## Adjustment of the pressure for a chosen effective electron mass of Si3SnO8 (Fmm2)

Calculations with VASP 6.6.1 at the LDA level were used to find the pressure for which the effective electron mass of Si3SnO8 (Fmm2) lies within 0.005 mₑ of 0.927 mₑ. The crystal structures were relaxed beforehand with a different method, PBE. I could run the calculations only at the following settings: 0, 1, 2, 3 and 4 GPa.

I began at 0 GPa, which gave 0.861 mₑ. Since the first result, taken at the outermost setting, was too low, only one direction was left to explore. The next run used 2 GPa and returned 0.901 mₑ. The last two runs, joined by a straight line, point to about 3.3 GPa. I therefore calculated at 3 GPa and obtained 0.925 mₑ. With this value inside the tolerance, I ended the search, having made three runs.

The complete sequence of runs is given below.

```
pressure (GPa)  electron mass (mₑ)
0                            0.861
2                            0.901
3                            0.925
```